**Search among crystals that contain selenium for a given minimum direct gap**

I searched 9 crystals that contain selenium for a minimum direct gap of 0.642 eV within 0.060 eV. The minimum direct gap of each candidate was computed individually with AM05 in Quantum ESPRESSO.

Earlier calculations provide the following values of the formation energy for the candidates.

```
candidate,structure,formation energy (eV/atom)
Ca4TeSe3,Pm-3m,-1.889
MgHgTeSe,R3m,-0.593
Be2Hg2SeS3,P3m1,-0.393
Sc2SeO2,I4/mmm,-2.880
Mg2Hg2SeS3,P3m1,-0.689
Bi2SeO2,I4/mmm,-0.972
BaAg2Se2,P-3m1,-0.861
Zn2Hg2SeS3,P3m1,-0.393
Mg4TeSe3,Pm-3m,-1.088
```

For crystals that contain selenium, earlier results indicate that the minimum direct gap is mostly smaller where the formation energy is higher. I chose the candidates accordingly.

I began with MgHgTeSe, which gave 0.252 eV. The value was too low. Mg4TeSe3 has a lower formation energy (-1.088 eV/atom) and gave 1.272 eV. From the last two results, a linear estimate pointed to a formation energy of about -0.782 eV/atom. Among the remaining candidates, BaAg2Se2 was closest, with -0.861 eV/atom, and its result was 0.616 eV. With this result inside the tolerance, this crystal is the one sought, found after three runs.